The question is at which biaxial strain in the (0001) plane the volume per atom of Mo2Te3Se (P-6m2) reaches 23.86 Å³, within 0.04 Å³. Calculations with rev-vdW-DF2 in VASP 6.6.1 answer it. Calculations are available only at -1, -0.5, 0, +0.5 and +1 %, so the answer must be chosen from these settings.

A first calculation at -1 % yields 23.70 Å³.

Because stretching a crystal usually gives it more volume, a value that is too low calls for a move to -0.5 %. That setting gives 23.88 Å³. With 23.88 Å³ at -0.5 %, the target of 23.86 Å³ is met after two runs.